We search 13 crystals that contain niobium for a density of states near the Fermi level of 0.34 states/eV per atom, within 0.01 states/eV per atom, with one WC calculation in FLEUR per candidate. Structural relaxation was carried out beforehand with r2SCAN.

The known mean atomic mass of the candidates is as follows:

```
candidate    structure  mean atomic mass (u)
Ti2TaNbSi4        Pmm2                 60.24
Nb5CN4            R-3m                 53.26
NbPt6Mo          P-6m2                169.92
NbO              Pm-3m                 54.45
NbCoAgRh          Pmmm                 90.65
Nb2N             P-31m                 66.61
TiNbAlC          P-6m2                 44.94
TaNbVC3           P3m1                 60.14
Nb3Au2          I4/mmm                134.53
TiNbMoSi6           P2                 45.03
Ti2Ta2Nb2C3       C2/m                 75.50
NbWC2             Pmm2                 75.19
Ta3Nb3AlPt          R3                130.45
```

The choice uses the trend found earlier for crystals that contain niobium: a higher mean atomic mass mostly comes with a higher density of states near the Fermi level.

We start with Ti2TaNbSi4, whose density of states near the Fermi level comes out as 0.55 states/eV per atom.

Being too high, the result calls for a lower mean atomic mass. TiNbMoSi6, with 45.03 u, gives 0.33 states/eV per atom.

TiNbMoSi6 meets the target with 0.33 states/eV per atom, after two runs.